## Picking a crystal with a given maximum zone-centre phonon frequency without LO shift from crystals that contain carbon

We are looking for a crystal among 11 crystals that contain carbon with a maximum zone-centre phonon frequency without LO shift of 119.16 cm⁻¹, give or take 5.00 cm⁻¹. Each candidate is calculated in turn with PET-OMat-S in UPET. The table below lists the mean nearest-neighbour distance for each candidate, as found in earlier calculations.

| candidate | mean nearest-neighbour distance (Å) |
|---|---|
| Mn6Ni2CN (P4/mmm) | 2.08 |
| TiWCN (P2/m) | 2.13 |
| GeSiC2 (R3m) | 1.91 |
| Hf2TaC3 (P-3m1) | 2.28 |
| WMoC (P2_12_12) | 2.11 |
| HfTi3C4 (C2/m) | 2.17 |
| ZrTi2CN2 (P3m1) | 2.18 |
| Hf2TiCN2 (P-3m1) | 2.23 |
| VCr5C4 (P-3m1) | 1.96 |
| Ge4C (C2/m) | 2.12 |
| Sn2C (antifluorite) | 2.75 |

Earlier results for crystals that contain carbon show that those with a larger mean nearest-neighbour distance mostly have a lower maximum zone-centre phonon frequency without LO shift. We use that to pick the next candidate.

The first candidate is Ge4C, and its maximum zone-centre phonon frequency without LO shift comes out as 619.21 cm⁻¹.

That is too high. The next candidate, Sn2C, has a larger mean nearest-neighbour distance (2.75 Å) and gives 118.37 cm⁻¹.

This crystal meets the target of 119.16 cm⁻¹ within the tolerance, and the search ends.